To determine the biaxial strain in the (10-10) plane that gives Zn2GeSnO6 (R3) a band gap of 1.279 eV (within 0.010 eV), I performed calculations with PBEsol in GPAW 26.7.0. Calculations are available only at the following settings: -0.8, 0, +0.8 and +1.6 %.

A first calculation at 0 % yields 1.391 eV. Being above the target, this result calls for a second run to establish the direction. At +1.6 % I obtain 1.171 eV. On a linear estimate from the last two runs, the target lies at about +0.81 %. The next run was therefore at +0.8 %, which is as close as the settings allow, and it gives 1.286 eV. That is close enough to 1.279 eV, and the search is complete.